For BeO (P4_2/mnm) I look for the thickness of a film with (001) faces that brings the ionisation energy to 6.73 eV within 0.01 eV. The runs are PBEsol calculations done in VASP. I can only run calculations at the following settings: 4, 6.7, 9.4 and 12.1 Å.

Beginning with 12.1 Å, I get 7.02 eV. The first run used a setting at one end of the available range, and its result was too high. Only the settings on one side of it are left, so I run 9.4 Å next. It gives 6.99 eV. The last step went the right way but not far enough, so I go on to 6.7 Å. It gives 6.93 eV. That moved toward the target without reaching it. I continue in the same direction to 4 Å and get 6.73 eV. The result falls inside the tolerance, and I stop the search at this point.